### Matching a required formation energy among crystals that contain strontium

Of 10 crystals that contain strontium, one is sought whose formation energy comes to -2.54 eV/atom, within 0.10 eV/atom. Each candidate is calculated in turn with PBE in VASP. The following table lists the volume per atom for every candidate, taken from earlier calculations.

```
candidate           volume per atom (Å³)
Sr2ZrNbO6 (P4/mmm)                 13.97
SrMn9P5 (P6_3/mmc)                 13.40
Sr2VMnO6 (P4/mmm)                  11.50
Sr2V2Ir4Ge3 (Cmcm)                 20.31
SrHfAu8Sb4 (C2/m)                  22.52
SrCaFe2Bi4 (P4mm)                  27.55
Sr2ZrO4 (Pbam)                     15.33
SrV2Rh2 (Fddd)                     20.40
SrHfRuPbO6 (Pmmm)                  13.37
SrCo2P3 (P2_1/c)                   18.30
```

The search is guided by a trend seen in earlier results for crystals that contain strontium: where the volume per atom is larger, the formation energy is mostly higher as well.

The first candidate is SrMn9P5, with a formation energy of -0.52 eV/atom. Too high, so the search moves to a smaller volume per atom. The choice is Sr2VMnO6, with 11.50 Å³, which gives -2.54 eV/atom. This is the crystal that was looked for, and the search stops here.